The aim is a density of 9.859 g/cm³ (tolerance 0.005 g/cm³) for TaNb3CN3 (Pmm2), to be reached by varying the strain along [001] under uniaxial stress. Calculations use PET-OMAD-S in UPET. No setting other than -1, -0.5, 0, +0.5 and +1 % can be sampled.

The search begins at 0 %, with a result of 9.869 g/cm³. The value obtained so far is too high. It is known that stretching a crystal usually lowers its density, so the search moves to +1 % and obtains 9.814 g/cm³. The runs at 0 % and +1 % enclose the target. An intermediate run at +0.5 % returns 9.842 g/cm³. No available setting meets the tolerance. The target 9.859 g/cm³ falls between the results for 0 % and +0.5 %, of which 0 % comes closest at 9.869 g/cm³, and a straight line between them reaches the target near +0.19 %.